**Which of the crystals of space group R-3m has the wanted effective electron mass**

Out of 11 crystals of space group R-3m, I wanted one whose effective electron mass came to 0.51 mₑ within 0.02 mₑ. I ran PBE calculations in SIESTA 5.4.2, one candidate after another.

The band gap of each candidate was already known from earlier calculations:

```
candidate  band gap (eV)
CsYF4               6.88
MgZnSe2             0.50
CuRhO2              0.65
Rb2Sn2O3            1.30
Mg4Zn3O7            1.96
Si5GeN8             2.32
SrMgS2              2.70
K2Sn2O3             1.29
NaLiP2F12           6.90
YCuO2               2.59
Na2Sn2O3            1.58
```

Among crystals of space group R-3m, earlier results showed band gap and effective electron mass mostly rising together: a larger band gap usually meant a larger effective electron mass. This guided the choice.

The first candidate was YCuO2, and its effective electron mass came out as 0.69 mₑ. That was too high, so I took a crystal with a smaller band gap next: CuRhO2, with a band gap of 0.65 eV. It gave 0.51 mₑ. The result was within the tolerance, so the search among the crystals ended here after two runs.